Runs with PBE+D3 in SIESTA 5.4.2 are used to find the thickness of a film with (110) faces at which CsSrCl3 (Cmcm) reaches an electron affinity of 1.62 eV. A deviation of up to 0.01 eV is accepted. Structure relaxation was done separately, with PBEsol. Calculations can be done for 4.1, 8.3, 12.4 and 16.5 Å and for no other setting.

The search begins with a run at 8.3 Å, which gives 1.54 eV. This is too low. One run does not show which way to go. A second run at 16.5 Å gives 1.42 eV. The last change made things worse. We switch to the other side and try 4.1 Å. There the value is 1.62 eV. The result lies within the tolerance. No further runs are needed.